At which strain along [110] under uniaxial stress would the volume per atom of HgRu2Si (P4/mmm) come to 14.52 Å³, within 0.01 Å³? This was determined by PBEsol calculations in GPAW 26.7.0. The workflow allowed runs at -2.4, -1.2, 0, +1.2 and +2.4 % and at no other settings.

The first run, at -1.2 %, gave 14.45 Å³.

Because stretching a crystal usually gives it more volume, a result that was too low indicated which side to search next. The workflow ran +1.2 % and obtained 14.55 Å³.

Following a straight line through the last two points, the target was expected at about +0.5 %. The next run, at 0 %, gave 14.50 Å³.

Between the neighbouring settings 0 % and +1.2 % the result crossed the target of 14.52 Å³, but neither setting gave a value within the tolerance, so no setting was found. The closest was 0 % at 14.50 Å³. On a straight line between the two results, the target was reached at about +0.5 %.